# Screening crystals of four elements by transverse speed of sound

Find one of 10 crystals of four elements whose transverse speed of sound is 3.543 km/s, within 0.070 km/s. You compute the candidates one after another using PET-OMAD-S in UPET 0.3.1. We start from known values. The next table gives the volume per atom of each candidate from earlier work.

```
candidate     structure  volume per atom (Å³)
MgSiAsP      I2_12_12_1                 21.96
Al2In2Sb3As        Amm2                 30.04
Cu2HgPbTe4        I-42m                 30.42
LuYGaN3            P3m1                 12.13
BaMg2BiAs          C2/m                 29.80
ZrTaCN           P4/mmm                 11.36
Y2Sc2GaN5           R3m                 12.02
Hf3Ti3Mo2N4          C2                 13.28
In4SbAsP2         I-42m                 28.20
MgCdSeS            P3m1                 25.35
```

Past results for crystals of four elements guide the search. In these crystals a larger volume per atom mostly means a lower transverse speed of sound.

Cu2HgPbTe4 comes first, with a transverse speed of sound of 1.368 km/s.

To raise the value, you take ZrTaCN, with a smaller volume per atom (11.36 Å³), and obtain 3.590 km/s.

That matches the target of 3.543 km/s, and the search ends after two runs.